**Locating a prescribed heat capacity at 300 K within a set of crystals that contain selenium**

Which of 11 crystals that contain selenium has a heat capacity at 300 K of 24.5 J/(K·mol of atoms), within 0.1 J/(K·mol of atoms)? Calculations with PET-OMAD-S in UPET 0.3.1 are run for one candidate at a time. The following table gives the known mean atomic mass of each candidate.

| candidate | structure | mean atomic mass (u) |
|---|---|---|
| RuSe2 | Pnnm | 86.34 |
| AlCuSe2 | I-42d | 62.12 |
| ZnCdTeSe | Pmm2 | 96.09 |
| TeSe | C2 | 103.29 |
| Cd4TeSe3 | P-43m | 101.77 |
| K4Li4SeS3 | I4mm | 29.94 |
| NaLiSe | half-Heusler | 36.30 |
| Zn2BeSe3 | I-4m2 | 62.78 |
| LiYSe2 | R-3m | 63.45 |
| Sr4Se3S | Pm-3m | 77.43 |
| LuTlSe2 | R-3m | 134.32 |

Earlier work on crystals that contain selenium links the mean atomic mass to the heat capacity at 300 K. Where the mean atomic mass is higher, the heat capacity at 300 K is mostly higher as well. This guides the selection.

1. LuTlSe2 is calculated first. The result is 24.7 J/(K·mol of atoms).
2. The value exceeds the target, so the search moves to a lower mean atomic mass. The next candidate, TeSe, has 103.29 u. It yields 24.5 J/(K·mol of atoms).

It meets the target of 24.5 J/(K·mol of atoms) within the tolerance. The search ends after two runs.